Task: find the pressure at which the Fermi velocity of LiZnAuSn (F-43m) reaches 10.811 ×10⁵ m/s, within 0.006 ×10⁵ m/s. Each run calculates the Fermi velocity with PBEsol in GPAW 26.7.0. Only the settings 0, 1.5, 3, 4.5 and 6 GPa are available for runs.

Run 1 at 4.5 GPa: 10.798 ×10⁵ m/s. The value is too low. With only one run the direction is unknown, so the next run probes 6 GPa and gives 10.814 ×10⁵ m/s. The result lies within the tolerance of the target, and the search stops after two runs. An exact value of 10.811 ×10⁵ m/s would lie at about 5.72 GPa, by interpolation.